Finding the biaxial strain in the (100) plane that gives TiTaSiGe (Pmmn) a chosen density

For TiTaSiGe (Pmmn), the density should reach 8.71 g/cm³, within 0.01 g/cm³. The task is to find the biaxial strain in the (100) plane at which this happens. Each run is a MACE-MPA-0 calculation in MACE. Results can be computed for -1.2, 0, +1.2 and +2.4 %, but not for any other setting.

The first run, at 0 %, gives 8.61 g/cm³. So far the result is too low. Since stretching a crystal usually lowers its density, the next setting should be -1.2 %. The run with -1.2 % gives 8.71 g/cm³. The result matches 8.71 g/cm³ within the tolerance. So the search stops after two runs.